### Setting the volume per atom of Cd3Pd (Cu3Au type) by varying the strain along [001] under uniaxial stress

We search for the strain along [001] under uniaxial stress at which the volume per atom of Cd3Pd (Cu3Au type) equals 18.051 Å³ within 0.007 Å³, using PET-OMAD-S in UPET 0.3.1. Runs can only be done at -3, -1.5, 0, +1.5 and +3 %. Nothing in between is available.

The first run, at +3 %, gives 18.114 Å³. So far the result is too high. It is known that stretching a crystal usually gives it more volume. This points to +1.5 % as the next setting, and it gives 18.068 Å³. The target is still ahead in the same direction. At 0 %, the result is 18.049 Å³. The run at 0 % gives 18.049 Å³, which meets the target, after three runs in total. For exactly 18.051 Å³, interpolation between the runs suggests about +0.16 %.